## InSb (wurtzite): biaxial strain in the (0001) plane required for a given in-plane stress

We look for the biaxial strain in the (0001) plane at which InSb (wurtzite) has an in-plane stress of 1.28 GPa, within 0.10 GPa. The runs use PBE in GPAW 26.7.0. Only the following settings are available for calculation: -1.6, -0.8, +0.8 and +1.6 %.

The search begins at −1.6 %, where the value is −1.43 GPa. The last result is too low, and more stretching needs more tensile stress. Accordingly, +0.8 % is tried next. It yields 0.65 GPa.

Fitting a straight line to the last two runs gives roughly +1.53 %. The closest setting is +1.6 %, where the value is 1.25 GPa. This meets the target 1.28 GPa within the tolerance. The search ends, having taken three runs.